For Co3Pd2Si3Ge2 (Cmmm) I looked for the pressure that gives a density of 7.661 g/cm³, accepting a deviation of up to 0.040 g/cm³. The calculations were done with PET-OMat-S in UPET 0.3.1. My runs are limited to 0, 2, 4 and 8 GPa.

At 0 GPa the result is 7.489 g/cm³.

Status: the value is too low. From physics, pressure raises the density. I therefore ran 2 GPa next, which returned 7.634 g/cm³. The result is within tolerance of the target, so no further runs are needed. Total: two runs.